## Finding the share of In replaced by Al that gives InCuO2 (R-3m) the wanted lattice parameter c

I searched for the share of In replaced by Al that gave InCuO2 (R-3m) a lattice parameter c of 17.027 Å within 0.020 Å, calculating each setting with PBEsol in the unnamed plane-wave code. I was limited to runs at 0, 33.3, 66.7 and 100 %, so no intermediate settings were tried.

The starting point was 0 %, and the run there gave 17.259 Å.
The result from the first run, made at an end setting, was too high. Because no setting existed past that end, the search could only continue in one direction, and 66.7 % gave 17.022 Å.
That was within the tolerance of the target, so the search stopped there.
If one interpolates between the runs, 17.027 Å exactly would fall at about 65.3 %.